### Screening films with (10-10) faces that contain oxygen by work function

Which of 10 films with (10-10) faces that contain oxygen reaches a work function of 5.4 eV, within 0.1 eV? We answer this with PBE in VASP, calculating one candidate at a time.

Earlier calculations supply these values of the mean nearest-neighbour distance for the candidates:

```
candidate         crystal structure                     film  mean nearest-neighbour distance (Å)
TiO(10-10)                    P-62m                   11.6 Å                                2.024
NaInO2(10-10)                  R-3m                    4.7 Å                                2.130
InCuO2(10-10)                  R-3m                    5.8 Å                                1.882
CrAgO2(10-10)                  R-3m                    5.2 Å                                1.924
HfTa2O6(10-10)                P-3m1                    9.4 Å                                2.028
MgNiO2(10-10)                  R-3m                    5.2 Å                                1.957
Ba2Ta2S5O(10-10)                  –   12 Å, O at the surface                                2.498
MnZn3O4(10-10)                    –  11 Å, Mn at the surface                                1.965
MgCd2O3(10-10)                P-3m1                    8.4 Å                                2.143
CuRhO2(10-10)                  R-3m                    3.6 Å                                1.841
```

In earlier results, films with (10-10) faces that contain oxygen whose mean nearest-neighbour distance is larger mostly show a work function that is smaller. The choice of candidates relies on this.

We start with MgNiO2(10-10), whose work function comes out as 4.7 eV.

That is too low, so the next candidate has a smaller mean nearest-neighbour distance: CuRhO2(10-10), at 1.841 Å. It gives 5.4 eV.

This is the crystal the search looks for, so the search stops.